This section finds the pressure at which AlIr (CsCl type) has a Grüneisen parameter of 2.027, within 0.006. The runs use PBEsol in Quantum ESPRESSO 7.5. Values can be obtained at 0, 2.5, 5 and 10 GPa, but not in between.

The first run, at 0 GPa, gives 2.063.

Too high a result at the end of the range leaves only one direction open. The first run gave such a result. The next run therefore uses 2.5 GPa. It yields 2.031.

This is within the tolerance. The search ends here.